## Finding the strain along [010] under uniaxial stress that gives Al4AsP3 (Amm2) a target mean nearest-neighbour distance

We search for the strain along [010] under uniaxial stress at which the mean nearest-neighbour distance of Al4AsP3 (Amm2) reaches 2.390 Å within 0.001 Å, computing each run with r2SCAN in the unnamed plane-wave code. We restrict the calculations to the settings -1.2, 0, +1.2 and +2.4 %, since the setup admits no others.

The first run, at 0 %, gives 2.382 Å.

The current value is too low. Since stretching a crystal usually moves its atoms apart, the search moves to +2.4 %, which gives 2.390 Å.

The result meets the target of 2.390 Å within the tolerance, so the search stops here.